Out of 10 crystals that contain gallium, I looked for one with a Debye temperature of 326 K, within 10 K. Each candidate was calculated in turn using MACE-MPA-0 in MACE. The mean nearest-neighbour distance of each candidate is already known from earlier calculations and is listed in the table below.

| candidate | structure | mean nearest-neighbour distance (Å) |
|---|---|---|
| Ga2SbAs | P-4m2 | 2.559 |
| Mn2GaPt | Pmmm | 2.692 |
| Ga2In3AsN4 | R3m | 2.139 |
| Ga2In2SbP3 | Cmm2 | 2.501 |
| AlGa2As2N | P3m1 | 2.214 |
| SrGa3 | Cu3Au type | 3.216 |
| Y2GaInN4 | Pm | 2.123 |
| GaB3P4 | P-43m | 2.038 |
| Li3AlGa2O6 | P31m | 1.814 |
| BaGa2O4 | Cc | 1.983 |

In earlier results for crystals that contain gallium, the mean nearest-neighbour distance and the Debye temperature mostly move in opposite directions, with a larger mean nearest-neighbour distance going with a lower Debye temperature, and this guided the choice.

For the first candidate, SrGa3, the Debye temperature is 241 K.

The result falls short of the target, so Mn2GaPt was chosen for its smaller mean nearest-neighbour distance (2.692 Å). It gives 330 K.

Since this is within the tolerance, the search ended here with the crystal that was being looked for, having needed two runs.